My question here is which of 12 sheets that contain iodine reaches an electron affinity of 2.488 eV, with a tolerance of 0.070 eV. I answered it by calculating candidates one after another with r2SCAN in VASP 6.6.1.

The following table summarises the mean nearest-neighbour distance of each candidate, taken from calculations carried out earlier.

| candidate | mean nearest-neighbour distance (Å) |
|---|---|
| ZrI2 | 2.94 |
| MnI2 | 2.92 |
| ThTe2I2 | 3.01 |
| CaI2 | 3.15 |
| CoI2 | 2.80 |
| BiSbI6 | 3.05 |
| InI3 | 2.94 |
| InI | 3.18 |
| Cd2I2BrCl | 2.81 |
| Cd2I3Cl | 2.88 |
| GeSnPI | 2.63 |
| ZnI2 | 2.85 |

To choose among the candidates, I rely on a trend seen in earlier results for sheets that contain iodine: where the mean nearest-neighbour distance is larger, the electron affinity is mostly smaller. The search starts with Cd2I3Cl. Its electron affinity is 3.944 eV. The result is above the target. Moving to a larger mean nearest-neighbour distance, I took InI, at 3.18 Å, which gives 2.509 eV. That matches the target of 2.488 eV, and the search among the crystals is complete.